Goal: find the strain along [001] under uniaxial stress at which the mean nearest-neighbour distance of W7Mo (P-4m2) reaches 2.613 Å, within 0.001 Å. Calculations with PBE in CP2K 2026.2 are used to answer this. Available settings for the runs: -1.6, -0.8, 0, +0.8 and +1.6 %, and no others.

A first run is made at +0.8 % and gives 2.610 Å. With the value too low and the fact that stretching a crystal usually moves its atoms apart, +1.6 % is the next setting to run. It yields 2.612 Å. That is within tolerance, so the search stops here.